In this example we have 13 crystals that contain nickel and want to find one whose volume per atom is 13.00 Å³, within 0.50 Å³. The volume per atom is calculated for one candidate at a time, using PBE in VASP.

For each candidate the mean atomic mass is known in advance, as the following table shows.

| candidate | structure | mean atomic mass (u) |
|---|---|---|
| FeNi | CsCl type | 57.3 |
| Co4Ni8PdPt | P2/m | 71.9 |
| Co2Ni2SiGe3 | P1 | 60.2 |
| Dy2Tm2Ni4Sn7 | I4/mmm | 115.2 |
| Sm3NiSi2 | Pnma | 94.3 |
| CsNi2Se2 | I4/mmm | 81.6 |
| Sc3Ni13B2 | P6/mmm | 51.1 |
| Ni3Cu3Sn2 | R3m | 75.5 |
| Hf3Co3Ni | R-3 | 110.1 |
| MnFeNi | Fmm2 | 56.5 |
| Ni5Pt | P2/m | 81.4 |
| InNiPdSn | P3m1 | 99.7 |
| Tm2NiSi3 | P6/mmm | 80.1 |

Earlier work on crystals that contain nickel shows a trend that helps here, since a higher mean atomic mass tends to come with a larger volume per atom. Following this trend, we can pick the next candidate more sensibly. For Tm2NiSi3, the first candidate, the result is 17.87 Å³. Since the result is too high, the next candidate should have a lower mean atomic mass. FeNi, at 57.3 u, gives 11.59 Å³. A linear estimate from the last two results gives a mean atomic mass of about 62.4 u. The closest remaining candidate is Co2Ni2SiGe3, at 60.2 u. The result is 13.10 Å³. So this is the crystal we were looking for, with a result close enough to 13.00 Å³. The search took three runs.